My target is a density of 5.45 g/cm³ for HfAlGaMoO8 (Cm), with a tolerance of 0.02 g/cm³. I vary the biaxial strain in the (010) plane and calculate each setting with PBEsol in VASP. Runs are possible only at -2.4, -1.2, 0, +1.2 and +2.4 %, so the answer has to come from these settings.

At 0 % I get 5.64 g/cm³.

The value so far was too high. Since stretching a crystal usually lowers its density, I moved to +2.4 %, on the side this points to, and obtained 5.46 g/cm³.

This result lies within the tolerance, and I ended the search at this point.